**The effective hole mass as a search criterion across crystals of three elements**

Target: an effective hole mass of 0.50 mₑ, within 0.06 mₑ. Candidates: 15 crystals of three elements. Method: PBEsol in SIESTA 5.4.2, one candidate per run. We used structures relaxed with PBE. Earlier calculations provide the following values of band gap.

| candidate | structure | band gap (eV) |
|---|---|---|
| YAl3N4 | C2/m | 1.68 |
| Cs6ZnSe4 | P6_3mc | 1.50 |
| ZrSiC2 | R3m | 0.94 |
| ZnCd4Te5 | Imm2 | 0.61 |
| LaAlO3 | R-3c | 3.94 |
| AlGa4P5 | I-4 | 1.57 |
| HfTiS4 | Pc | 0.49 |
| LuGaO3 | P6_3/mmc | 2.08 |
| ZrTi3O8 | P2/m | 1.86 |
| Mg5ZnO6 | P31m | 2.79 |
| ZnSiH6 | Imma | 1.28 |
| KYO2 | R-3m | 3.95 |
| Al3InP4 | P3m1 | 1.40 |
| YGa5N6 | P3m1 | 1.51 |
| LuTaO4 | P-4m2 | 2.00 |

In earlier results for crystals of three elements, a larger effective hole mass mostly comes with a larger band gap. Candidates are chosen with this in mind. For Mg5ZnO6, the first candidate, the effective hole mass is 1.01 mₑ. Too high, so a crystal with a smaller band gap is tried: ZrTi3O8, at 1.86 eV, which gives 2.15 mₑ. The value for ZrTi3O8 moved away from the target. Thus band gap is not the only factor. We go on. Since the value is too high, we try HfTiS4. Its band gap of 0.49 eV is smaller. The result is 0.43 mₑ. A straight line gives about 0.55 eV for the band gap. Among the remaining crystals, ZnCd4Te5 (0.61 eV) is nearest. The result is 0.14 mₑ. Against expectation, ZnCd4Te5 moved the result away from the target. Band gap is only part of the picture. The search continues. Since the value is too low, we try ZnSiH6. Its band gap of 1.28 eV is larger. The result is 0.52 mₑ. The tolerance is met. The search is complete after five runs.